The search covers 9 films with (110) faces, of which one with a surface energy of 0.687 J/m², to within 0.050 J/m², is required. Each candidate is calculated individually with PET-OMat-S in UPET. The mean nearest-neighbour distance of each candidate is known from earlier calculations and is listed below.

| candidate | crystal structure | film | mean nearest-neighbour distance (Å) |
|---|---|---|---|
| Li2AlAg(110) | F-43m | 8.8 Å | 2.6442 |
| LaB5P(110) | P4mm | 5.9 Å | 1.8527 |
| CoNi3B2(110) | Fmm2 | 3.6 Å | 1.9445 |
| LiAl(110) | Fd-3m | 15.7 Å | 2.7216 |
| Cu(110) | fcc | 6.3 Å | 2.4842 |
| Ni2AuIr(110) | Pmmm | 8.7 Å | 2.5409 |
| FeCoPt2(110) | Pmmm | 6.6 Å | 2.5964 |
| GaP(110) | zinc blende | 9.7 Å | 2.3639 |
| Al2RhIr(110) | P4/mmm | 4.2 Å | 2.5748 |

Previous results for films with (110) faces indicate that the surface energy is mostly lower where the mean nearest-neighbour distance is larger. This relation informs the selection. FeCoPt2(110) is calculated first and gives 1.748 J/m². The result lies above the target. A candidate with a larger mean nearest-neighbour distance is therefore selected, namely LiAl(110), at 2.7216 Å, and its calculation yields 0.718 J/m². This crystal thus satisfies the criterion, and the search ends here.